This search looks for the biaxial strain in the (001) plane at which the band gap of Mg2ZnO3 (Immm) comes to 2.80 eV, within 0.02 eV. Each run uses PBE in FLEUR MaX-R8.1. Before these calculations, the structures had been relaxed with PBEsol. Only the values 0, +1.5, +3 and +4.5 % can be sampled in the calculations.

The starting point is 0 %. It gives 2.91 eV. Run one used the outermost setting, and the value came out too high. The remaining settings are all on one side. The search moved to +3 %. This run gave 2.67 eV.

From a straight line through the last two points, the target lies at about +1.4 %. The run at +1.5 % gives 2.80 eV. The value is within the tolerance. No further runs are needed. The search took three runs.